A target band gap of 2.509 eV, with a tolerance of 0.008 eV, is set for MgPb2TeO6 (Fm-3m). The required biaxial strain in the (001) plane is located by calculations with AM05 in VASP. The calculations were performed on structures relaxed in advance with r2SCAN. The available settings are limited to -0.75, 0, +0.75 and +1.5 %.

At 0 %, a value of 2.644 eV is obtained in the first run. The value exceeds the target. Since the direction is not known from a single run, a second run is made at +1.5 %, giving 2.506 eV. This is within the tolerance, and the search ends after two runs. Interpolated between the calculated points, the setting for exactly 2.509 eV is about +1.467 %.